For ZrSiGe (Fdd2), we seek the thickness of a film with (010) faces at which the density of states near the Fermi level comes to 0.687 states/eV per atom within 0.010 states/eV per atom, using PBE calculations in Quantum ESPRESSO 7.5. Calculations are available only at 4.6, 6.8, 9.1 and 11.4 Å, so the answer must be chosen from these settings.

Starting at 9.1 Å gives 0.591 states/eV per atom. With the value below the target and no slope available from one run, a second run is made at 6.8 Å, giving 0.685 states/eV per atom. The result is within the tolerance, which ends the search after two runs.